Here the goal is a band gap of 1.18 eV, to within 0.05 eV, and the candidates are 15 crystals that contain aluminium. Using PBEsol in VASP, we calculate them one at a time. The crystal structures were relaxed beforehand with r2SCAN, a different method from the one used for these values.

Here is the known mean atomic mass for each candidate:

```
candidate,structure,mean atomic mass (u)
Al2In4B2Sb3As5,Amm2,80
Sc3AlGaN5,Cmcm,30
AlBPN,P3m1,21
AlGa3SbAsP2,Cm,62
Al3Ga4As7,Cm,63
AlGa2In2Sb5,R3m,100
Y2Sc3Al2InN8,Pmm2,37
Al2In2Sb3As,Imm2,90
SrHfAl2O6,P4/mmm,42
Al2B3As5,C2,46
TaNb2AlCN3,Pmm2,56
AlIn5SbAs3PN,P1,83
Zr2AlC,P6_3/mmc,55
Al5InP6,Cm,36
Al5Mo3,P4/mmm,53
```

Earlier results for crystals that contain aluminium offer a useful guide: those with a higher mean atomic mass mostly have a smaller band gap. Zr2AlC goes first, and its band gap comes out at 0.00 eV. Since the value falls short, we look for a lower mean atomic mass and choose AlBPN, with 21 u. Its result is 1.18 eV. This crystal fits the target of 1.18 eV, and the search ends here.